# Targeting a specified volume per atom in ScAlN2 (Cm) through control of strain along [001] under uniaxial stress

This search seeks the strain along [001] under uniaxial stress for which ScAlN2 (Cm) has a volume per atom of 12.05 Å³, with a tolerance of 0.01 Å³. Each run is an r2SCAN calculation performed in VASP. Calculations are available only at the following settings: -3, -1.5, 0, +1.5 and +3 %.

The first run, at 0 %, gives 12.11 Å³.

So far the value is too high. It is known that stretching a crystal usually gives it more volume. The search therefore moves to -1.5 %, and the result is 12.05 Å³. The target of 12.05 Å³ is thereby met within the tolerance, and the search stops here.